Using HSE06 in the unnamed plane-wave code, the minimum direct gap is calculated for one candidate after another, in order to find which of 10 crystals that contain fluorine reaches 3.53 eV within 0.20 eV. Before these calculations, the structures were relaxed with PBEsol. Already known for all candidates is the mean atomic mass, listed in the table below.

| candidate | structure | mean atomic mass (u) |
|---|---|---|
| CsPbF3 | cubic perovskite | 79.42 |
| RbSeCF3 | P2_1/c | 38.91 |
| MnF2 | rutile | 30.98 |
| In2Pb3O5F2 | I4/mmm | 80.77 |
| Cs3AlF6 | Fm-3m | 53.97 |
| RbMgF3 | cubic perovskite | 33.35 |
| RbCdF3 | cubic perovskite | 50.97 |
| Sc2Pb3O5F2 | I4/mmm | 69.13 |
| FeF2 | rutile | 31.28 |
| Tl2Pb3O5F2 | I4/mmm | 95.70 |

The choice is guided by earlier results for crystals that contain fluorine: where the mean atomic mass is higher, the minimum direct gap mostly takes a smaller value.

1. The search begins with RbMgF3. Its minimum direct gap is calculated to be 9.73 eV.
2. The result lies above the target. The next choice is therefore In2Pb3O5F2, whose mean atomic mass of 80.77 u is higher. Its result is 3.19 eV.
3. The last two results suggest, by a linear estimate, a mean atomic mass of about 78.30 u. CsPbF3 is closest among those left, at 79.42 u. It yields 3.70 eV.

The calculation for CsPbF3 gives 3.70 eV, which lies within the tolerance. The search therefore ends after three runs.